### Finding the shear strain between [11-20] and [1-100] that gives La2SO2 (P-3m1) a chosen band gap

The task is to find the shear strain between [11-20] and [1-100] at which the band gap of La2SO2 (P-3m1) reaches 3.03 eV, within 0.01 eV. We answer this with PBE calculations in VASP. Runs are limited to 0, +2.25, +4.5 and +6.75 %, and no other setting can be chosen.

A first run at +6.75 % yields 2.90 eV. With the first result too low and the first setting already at the edge of the range, there is only one direction left to search. Running +2.25 % next gives 3.03 eV. This meets the target within the tolerance, and the search is complete after two runs.